**Finding the strain along [11-20] under uniaxial stress that gives Sc2AsTe (R-3m) a chosen Fermi velocity**

Let me now determine at which strain along [11-20] under uniaxial stress the Fermi velocity of Sc2AsTe (R-3m) equals 4.67 ×10⁵ m/s to within 0.01 ×10⁵ m/s. I calculate it with PBEsol, running VASP. Keep in mind that the only settings I am able to compute are 0, +1, +2 and +3 %.

To start, I take 0 % and get 4.79 ×10⁵ m/s.

My first run used a setting at one end of the range, and the value came out too high. That leaves settings on one side only, so I try +2 % next, which gives 4.67 ×10⁵ m/s. That meets the target 4.67 ×10⁵ m/s within the tolerance, and I stop.